A target maximum zone-centre phonon frequency without LO shift among crystals that contain magnesium

This section searches 11 crystals that contain magnesium for one with a maximum zone-centre phonon frequency without LO shift of 215 cm⁻¹, to within 20 cm⁻¹. Candidates are calculated one at a time with PW91 in SIESTA. The following table collects the bulk modulus of every candidate, taken from earlier calculations.

| candidate | structure | bulk modulus (GPa) |
|---|---|---|
| MgZnIn4O8 | F-43m | 135 |
| Mg3P2 | P-3m1 | 60 |
| MgCdAsCl | P-6m2 | 44 |
| MgHg2N2 | P-3m1 | 102 |
| Mg2ZnCdO4 | P4mm | 137 |
| MgSnN2 | R3m | 108 |
| MgSnN2 | P3m1 | 109 |
| Mg2CdSb2 | P-3m1 | 42 |
| KMgAs | P4/nmm | 27 |
| Mg3TeSeS | P3m1 | 42 |
| MgGeN2 | R3m | 121 |

The choice was guided by a trend seen in earlier results for crystals that contain magnesium, namely that a higher bulk modulus mostly comes with a higher maximum zone-centre phonon frequency without LO shift.

1. The search begins with MgSnN2 (R3m), for which the calculation gives 634 cm⁻¹.
2. This is too high, so a crystal with a lower bulk modulus is tried next: Mg2CdSb2, whose bulk modulus is 42 GPa. It gives 211 cm⁻¹.

This crystal is therefore the one that was sought, found after two runs.